Searching crystals of space group R-3m for a target Fermi velocity

Which of 12 crystals of space group R-3m has a Fermi velocity of 6.39 ×10⁵ m/s, within 0.30 ×10⁵ m/s? The Fermi velocity is calculated with PBE in Quantum ESPRESSO 7.5, one candidate at a time.

From earlier calculations, the candidates have the following volumes per atom:

```
candidate  volume per atom (Å³)
Ba2N                     35.725
ZrCuN2                   11.140
In2PTe                   25.527
MgSiAs2                  19.297
MgPb                     26.793
InNi                     16.611
InPb                     29.863
PtRh                     14.831
GaInP2                   19.201
PdPt                     15.421
TiAl2Co                  14.569
ZnNi                     12.208
```

Earlier results hold a useful trend for crystals of space group R-3m. Their Fermi velocities mostly rise with their volumes per atom, so a larger volume per atom points to a higher Fermi velocity, and this guides the choice. Starting with In2PTe, the Fermi velocity comes out as 11.06 ×10⁵ m/s. The value exceeds the target. A crystal with a smaller volume per atom is next, PdPt with 15.421 Å³, and it gives 3.17 ×10⁵ m/s. A straight line through the last two results puts the target at a volume per atom of about 19.545 Å³. Of the remaining candidates, MgSiAs2 comes nearest, at 19.297 Å³, and gives 6.26 ×10⁵ m/s. Its value matches the target of 6.39 ×10⁵ m/s within the tolerance, so this is the crystal we were looking for.